Which of 9 crystals that contain tin has a mean nearest-neighbour distance of 2.85 Å, within 0.04 Å? This is found by calculations with PBEsol in VASP, one candidate at a time.

The mean atomic mass of each candidate is available beforehand. It is shown here.

| candidate | structure | mean atomic mass (u) |
|---|---|---|
| Hf2SiSnO8 | I-4m2 | 52.65 |
| SiGe5Sn2 | P3m1 | 78.58 |
| BaTi2SnO7 | Imma | 42.16 |
| SiGe4Sn | P3m1 | 72.89 |
| Si3SnC4 | Amm2 | 31.38 |
| NaSiSn | P4/nmm | 56.59 |
| EuSnSb2 | P3m1 | 128.55 |
| HgSnB2C | Pmn2_1 | 70.59 |
| Ni3Sn4 | C2/m | 92.99 |

Among crystals that contain tin, a higher mean atomic mass has mostly been found together with a larger mean nearest-neighbour distance. The choice of candidates is guided by this.

1. For Ni3Sn4, taken first, a mean nearest-neighbour distance of 2.57 Å is found.
2. This is too low. So a crystal with a higher mean atomic mass is taken next: EuSnSb2, with 128.55 u. It gives 2.86 Å.

The crystal sought has therefore been found.